The aim of this series of runs is to find the strain along [1-100] under uniaxial stress at which the volume per atom of Hf5GaSn3 (P6_3/mcm) reaches 20.77 Å³, within 0.01 Å³. Each run is a MACE-MPA-0 calculation in MACE. Runs can be carried out at -1.5, -1, -0.5 and 0 % and at no other settings.

At −1.5 %, the starting point, the calculation yields 20.62 Å³. The result up to here was too low. Given that stretching a crystal usually gives it more volume, the appropriate next setting was −1 %, and it gave 20.67 Å³.

Drawing a straight line through the two most recent results puts the target at about 0.00 %. The closest setting that can be used is 0 %, which gives 20.77 Å³. This is within the tolerance of the target, so the search ended here after three runs.

Each run mentioned in this section appears in the table below, arranged in the order of execution.

| strain (%) | volume per atom (Å³) |
|---|---|
| −1.5 | 20.62 |
| −1 | 20.67 |
| 0 | 20.77 |